We searched 10 crystals of three elements for a crystal whose band gap equals 1.96 eV to within 0.08 eV, calculating one candidate at a time with PBE in GPAW. All crystal structures had been relaxed with PBEsol before these calculations.

The mean atomic mass was already known for every candidate and is listed below.

```
candidate  structure  mean atomic mass (u)
ZrHfN2          P3m1                 74.43
CsLaSi4       C222_1                 64.03
Ag2AuI3        P-3m1                132.24
VPO5            P4/n                 23.13
MgZn5O6         P31m                 37.27
PdPtTe2        P-3m1                139.18
SnSO4           Pnma                 35.79
Al5BAs6         Pmm2                 49.60
Si3Ge4Pb        Pmm2                 72.75
NaLi3Se2        Cmme                 33.63
```

Earlier results for crystals of three elements had shown a tendency for those with a higher mean atomic mass to have a smaller band gap, and the search made use of this.

The initial candidate, Al5BAs6, gave a band gap of 0.89 eV.

The result was too low, so a crystal with a lower mean atomic mass was chosen next: VPO5, with a mean atomic mass of 23.13 u. It gave 1.97 eV.

The search was concluded with VPO5, which yielded 1.97 eV after two runs.